### Setting the density of La2Ru6SiGe3 (P-6m2) through adjustment of the biaxial strain in the (0001) plane

The aim is to find the biaxial strain in the (0001) plane at which the density of La2Ru6SiGe3 (P-6m2) reaches 8.946 g/cm³, to within 0.020 g/cm³. This is answered with PBE calculations in CP2K. The set of permitted settings is limited to -3.6, -2.4, -1.2 and 0 %, and any run must use one of these.

A first calculation at 0 % returns 8.817 g/cm³. The value so far is too low. Since stretching a crystal usually lowers its density, the next setting lies on the side this indicates, and -1.2 % gives 8.941 g/cm³. This is within tolerance of the target, so the search ends here.